The elastic constant C11 of crystals of space group P3m1 that contain sulfur and a search for a chosen value

The question here was which of the 10 crystals of space group P3m1 that contain sulfur reaches an elastic constant C11 of 115 GPa to within 3 GPa. I used PET-OMat-S+D3(BJ) in UPET and calculated the candidates one after the other.

The following table shows the formation energy of the candidates, as known from earlier calculations.

<table>
<tr><th>candidate</th><th>formation energy (eV/atom)</th></tr>
<tr><td>In8Te4Se3S</td><td>-0.3783</td></tr>
<tr><td>TiSn3SeS7</td><td>-0.7111</td></tr>
<tr><td>ZrHf2Se2S4</td><td>-1.5777</td></tr>
<tr><td>Sn3Se5S</td><td>-0.4016</td></tr>
<tr><td>Zr2SeS3</td><td>-1.5886</td></tr>
<tr><td>HfGeSn3Se5S5</td><td>-0.5996</td></tr>
<tr><td>GeSn3Se4S4</td><td>-0.3815</td></tr>
<tr><td>Hg3TeSeS</td><td>-0.1200</td></tr>
<tr><td>Al8Te4Se3S</td><td>-0.4555</td></tr>
<tr><td>TiSn2Se3S3</td><td>-0.6873</td></tr>
</table>

My choice was guided by a trend in earlier results for crystals of space group P3m1 that contain sulfur: those with a higher formation energy mostly have a lower elastic constant C11.

My first calculation was for TiSn3SeS7, with a result of 128 GPa. This was too high, so I chose a crystal with a higher formation energy next: Al8Te4Se3S, whose formation energy is -0.4555 eV/atom. It gave 80 GPa. A straight line through the last two results puts the target at a formation energy of about -0.6419 eV/atom. Of the candidates left, HfGeSn3Se5S5 (-0.5996 eV/atom) comes nearest, and it gave 115 GPa. This crystal is the one I was looking for, so the search ended there.